We want the maximum zone-centre vibration frequency of SnO2 (C2/m) at 813.1 cm⁻¹, within 4.0 cm⁻¹. Calculations with r2SCAN in the unnamed plane-wave code tell us which share of Sn replaced by Zr achieves this. Runs are available at 0, 25, 50, 75 and 100 % and at no other setting, so the answer must be one of these.

At 0 %, our first run yields 893.8 cm⁻¹. Our first choice is the setting at one end of the range, and the result is too high. Only one side is left to search. We continue with 25 %, which gives 873.4 cm⁻¹. We fit a straight line to the last two runs and read off about 99 %. The run at 100 %, nearest to that, gives 813.9 cm⁻¹. With this value inside the tolerance, the search is complete after three runs.